This search determines the biaxial strain in the (100) plane that gives ZrO2 (Pca2_1) a density of 6.18 g/cm³ within 0.01 g/cm³. Each run is a PET-OMat-S calculation in UPET. Results can be obtained for -3.6, -2.4, -1.2 and 0 %, and for no setting in between or beyond.

The search begins at -2.4 %, which gives 6.07 g/cm³. The next run uses -3.6 % and gives 6.18 g/cm³. It was chosen because the value so far is too low and stretching a crystal usually lowers its density. With this result the target of 6.18 g/cm³ is met within the tolerance, after two runs in total.